The aim here is to find the biaxial strain in the (010) plane at which the volume per atom of Cu3Sn (Pmmn) reaches 13.614 Å³ within 0.020 Å³, using PBEsol calculations in VASP. Runs are available at -3.6, -2.4, -1.2 and 0 % and at no other settings, which means the setting in question can only be one of these.

At 0 %, the first value obtained is 13.856 Å³.

It is known that stretching a crystal usually gives it more volume. With the current value too high, this pointed the search toward -2.4 %, and the run there gave 13.611 Å³. Since the value is within the tolerance, the search ends at this run, having used two runs in total.